Exercise: finding a target mean nearest-neighbour distance among crystals of four elements

The task is to find, among 10 crystals of four elements, one with a mean nearest-neighbour distance of 2.396 Å within 0.020 Å. Candidates are calculated one after another using PBEsol in VASP 6.6.1. For every candidate, the mean atomic mass is already known and is given in the following table.

```
candidate          mean atomic mass (u)
Zr2SiGeTe8 (Pmmm)                108.66
Ta2Nb2CN3 (Cmmm)                  75.22
MgGa2SiAs4 (Ama2)                 61.44
CaTiFe2O6 (R3)                    29.56
Ga2InSbN2 (P3m1)                  67.34
RbSn2As3O12 (R-3)                 41.09
Ga2InSb2N (I-4m2)                 85.30
GeSnSe3S (P1)                     76.72
Zn2AlIn3O8 (R-3m)                 45.01
Al5BP2N4 (P3m1)                   21.97
```

For crystals of four elements, previous calculations suggest that the mean atomic mass and the mean nearest-neighbour distance tend to rise together. We choose the next candidate on that basis. For Ga2InSbN2, the first candidate, the calculated mean nearest-neighbour distance is 2.119 Å. The result is below the target, so we move to a crystal with a higher mean atomic mass. We choose Ga2InSb2N (85.30 u), which gives 2.405 Å. This is the crystal we were looking for, so the search stops here.